To pin down the biaxial strain in the (100) plane at which MgZnO2 (P-4m2) had a volume per atom of 12.12 Å³, within 0.02 Å³, a series of PET-OMat-S+D3(BJ) runs was made in UPET 0.3.1. Only a fixed set of settings was available for the simulations: -1.6, -0.8, 0, +0.8 and +1.6 %.

The first run, at 0 %, gave 12.01 Å³.

The value so far was too low. Since stretching a crystal usually gives it more volume, the next run used +0.8 %, which gave 12.13 Å³.

That settled it. The result lay within the tolerance, and two runs had been enough.

Interpolating between the runs, exactly 12.12 Å³ would have been reached at about +0.733 %.